This section determines, by PBEsol calculations in VASP, the biaxial strain in the (001) plane for which the mean nearest-neighbour distance of CaMgSi (Pnma) is 2.8141 Å, within 0.0010 Å. No settings other than -2.25, -1.5, -0.75 and 0 % are accessible to calculation.

At 0 %, the first run yields 2.8379 Å.

At this stage the result was too high. It is known that stretching a crystal usually moves its atoms apart. Accordingly, the search moved to −0.75 %, where the calculated value was 2.8326 Å.

The direction was correct, though the step was too small. At −2.25 %, further along, the result is 2.8137 Å.

This satisfies the tolerance. In total the search comprised three runs.

An interpolation between the runs gives about −2.218 % for exactly 2.8141 Å.

The table below lists each run in the sequence in which it was performed.

```
strain (%),mean nearest-neighbour distance (Å)
0,2.8379
-0.75,2.8326
-2.25,2.8137
```